The question was at which biaxial strain in the (0001) plane the volume per atom of Fe3Co3Si2 (R3m) came to 10.259 Å³, within 0.010 Å³. This was answered by LDA calculations in VASP. Only the settings -1, -0.5, 0, +0.5 and +1 % were available for runs.

First run at 0 %: 10.330 Å³. The value so far was too high. Since stretching a crystal usually gives it more volume, the next run used -0.5 %, on the side this pointed to, and gave 10.261 Å³. That met the target within the tolerance. The search was closed after two runs.